This search asks which of 11 crystals that contain cobalt reaches a net spin moment per atom of 0.27 μB, within 0.04 μB. The net spin moment per atom is computed for a single candidate at each step, with TPSS in VASP 6.6.1. Before these calculations, all structures had been relaxed with PBEsol. From earlier calculations we already know the density of states near the Fermi level of each candidate:

```
candidate           DOS within 0.2 eV of the Fermi level (states/eV per atom)
MnAl5Co2CuPt (Pm)                                                         0.5
CoHgO2 (R3m)                                                              0.3
Al4CoCu2Ir (P4mm)                                                         0.2
Co2NiCu (I4/mmm)                                                          1.0
CoRuSiGe (Pmn2_1)                                                         0.5
Sr2TiCoO6 (P4/mmm)                                                        0.4
FeCo3Si4 (R3)                                                             0.5
CoRh (WC type)                                                            1.1
CoNi2Pd (Pmm2)                                                            1.3
Fe2CoNi (Cmmm)                                                            0.9
La2ZrCoO6 (P4/mmm)                                                        0.1
```

Among crystals that contain cobalt, a higher density of states near the Fermi level has mostly gone with a larger net spin moment per atom in earlier results, which helps us decide what to try.

First up is Fe2CoNi. Its net spin moment per atom is 1.83 μB. Since the result is above the target, we pick a crystal with a lower density of states near the Fermi level, namely La2ZrCoO6 (0.1 states/eV per atom). It gives 0.09 μB. A straight line through the last two results puts the target at a density of states near the Fermi level of about 0.2 states/eV per atom. Of the crystals left, Al4CoCu2Ir comes nearest, at 0.2 states/eV per atom, and gives 0.08 μB. The result for Al4CoCu2Ir moved away from the target, against the rule of thumb, so the density of states near the Fermi level is not all that counts. The search goes on. Since the result is below the target, we pick a crystal with a higher density of states near the Fermi level, namely CoHgO2 (0.3 states/eV per atom). It gives 0.25 μB. This is close enough, so the search ends with this crystal after four runs.